We look for the strain along [010] under uniaxial stress that brings the mean nearest-neighbour distance of AlFePtRh (Pmmm) to 2.593 Å (tolerance 0.001 Å), using PBEsol in VASP. Runs are possible only at 0, +1, +2 and +3 %.

We start at +2 % and get 2.601 Å.

The value is too high. To learn which way it moves, we run at 0 % as well and obtain 2.618 Å.

The last two runs, joined by a straight line, point to about +2.9 %. The next run, at +3 %, the nearest available setting, gives 2.594 Å.

This meets the target of 2.593 Å within the tolerance, and the search stops.